Which of 11 crystals of space group R-3 has a band gap of 3.7 eV, within 0.2 eV? The band gap is calculated with PBE0 in VASP 6.6.1, one candidate at a time. The structures used here come from an earlier relaxation with PBE. The following table gives the known mean atomic mass for every candidate.

```
candidate  mean atomic mass (u)
RbAsF6                    34.30
CdSnF6                    43.14
MgSiO3                    20.08
La2AlBiO6                 60.98
KAsF6                     28.50
SiSn3O8                   42.68
La2ScAlO6                 44.58
MgGeO3                    28.99
Li8ZrO6                   16.18
NaAsF6                    26.49
AlGaF6                    26.34
```

The choice of candidate rests on a trend from earlier results for crystals of space group R-3. Those with a higher mean atomic mass mostly show a smaller band gap. First comes MgGeO3, whose band gap is 6.1 eV. Too high, so we move to a higher mean atomic mass. For La2ScAlO6, with 44.58 u, the result is 6.9 eV. The rule of thumb fails for La2ScAlO6, whose result moved away from the target. The mean atomic mass is therefore not the only thing that counts. Since the result is too high, we moved to a higher mean atomic mass and calculated La2AlBiO6 (60.98 u), obtaining 3.7 eV. This crystal is the one sought, and the search ends.